Which of 9 films with (110) faces that contain molybdenum has a surface energy of 3.052 J/m², within 0.080 J/m²? The surface energy is calculated with PBE in Quantum ESPRESSO 7.5, one candidate at a time.

Earlier calculations give the mean nearest-neighbour distance of each candidate:

| candidate | crystal structure | film | mean nearest-neighbour distance (Å) |
|---|---|---|---|
| MoN(110) | I4/mmm | 8.0 Å | 2.0128 |
| Mo5As4(110) | I4/m | 13.7 Å | 2.5355 |
| TiNiWMo(110) | F-43m | 6.6 Å | 2.5963 |
| Ba2ZnMoO6(110) | Fm-3m | 5.8 Å | 2.0692 |
| TaW2Mo2(110) | I4/mmm | 6.8 Å | 2.6808 |
| Mo(110) | bcc | 15.7 Å | 2.6855 |
| MoB4(110) | Immm | 7.6 Å | 1.8251 |
| Ta2CoMo(110) | Heusler | 4.5 Å | 2.5203 |
| WMo(110) | CsCl type | 13.5 Å | 2.6946 |

The choice of the next candidate follows a trend from earlier results for films with (110) faces that contain molybdenum: where the mean nearest-neighbour distance is larger, the surface energy is mostly higher as well. The search starts with Mo(110), which gives 2.835 J/m². Below target, so the next candidate is WMo(110), with a larger mean nearest-neighbour distance of 2.6946 Å. It gives 3.044 J/m². With this result inside the tolerance, the crystal is identified and the search is complete after two runs.